Matching a wanted surface energy within films with (10-10) faces that contain tin

I looked for a crystal among 11 films with (10-10) faces that contain tin whose surface energy is 0.676 J/m² to within 0.040 J/m², computing one at a time with MACE-MPA-0 in MACE.

Previous calculations provide the mean nearest-neighbour distance for each candidate, listed below.

```
candidate	crystal structure	film	mean nearest-neighbour distance (Å)
Sn3Te2Se(10-10)	P-3m1	15.1 Å	2.96
Sn3Te2S(10-10)	P-3m1	15.0 Å	2.90
CuPd3Sn4(10-10)	P-3m1	10.7 Å	2.69
Ni6Cu2AuSn3(10-10)	P-3m1	10.9 Å	2.52
PbSnS2(10-10)	R-3m	6.0 Å	2.67
NiAuSn2(10-10)	P-3m1	10.9 Å	2.64
InSn(10-10)	NiAs type	4.0 Å	3.03
Cu3AuSn4(10-10)	P-3m1	11.0 Å	2.63
YAuSn(10-10)	P6_3mc	8.2 Å	2.87
Sn3Se2S(10-10)	P-3m1	7.2 Å	2.76
CoSn(10-10)	P6/mmm	6.1 Å	2.53
```

Earlier results for films with (10-10) faces that contain tin show that a larger mean nearest-neighbour distance mostly goes with a lower surface energy, which guides the choice here.

1. The first candidate is Ni6Cu2AuSn3(10-10), with a surface energy of 1.263 J/m².
2. Too high. A larger mean nearest-neighbour distance should help, so Sn3Se2S(10-10) (2.76 Å) comes next and yields 0.209 J/m².
3. By a linear estimate the target needs a mean nearest-neighbour distance of about 2.65 Å. I ran NiAuSn2(10-10) (2.64 Å), the nearest remaining, and got 0.698 J/m².

It matches 0.676 J/m², which ends the search after three runs.